# Screening crystals that contain indium for a target formation energy

Out of 10 crystals that contain indium, one is sought whose formation energy equals -0.345 eV/atom within 0.030 eV/atom. The formation energy is computed candidate by candidate with PBE in VASP 6.6.1.

The mean atomic mass is already known for every candidate. The table below lists it.

```
candidate      structure  mean atomic mass (u)
Ga2In3As3N2           Cm                  73.7
TbMnIn3Hg           Cmcm                 126.5
AlGa2In2As2P3         Cm                  63.9
YInN2              P-4m2                  57.9
InAgO2              R-3m                  63.7
In6As3P2N           P31m                  82.5
Al2GaInSb4         I-42m                  90.7
In2GeSnO7             Cm                  48.5
Al3InP4             P3m1                  40.0
ErMn2Al8In2         Cmcm                  55.6
```

The choice among candidates rests on a trend seen earlier for crystals that contain indium. There, a higher formation energy mostly accompanies a higher mean atomic mass. Ga2In3As3N2 is calculated first. The result is -0.043 eV/atom. Too high a value calls for a lower mean atomic mass. The candidate YInN2, with 57.9 u, is calculated next and gives -0.662 eV/atom. A linear estimate from the last two results places the target near a mean atomic mass of 66.0 u. The closest remaining candidate is AlGa2In2As2P3, at 63.9 u. Its result is -0.340 eV/atom. This crystal is therefore the one sought, and the search ends.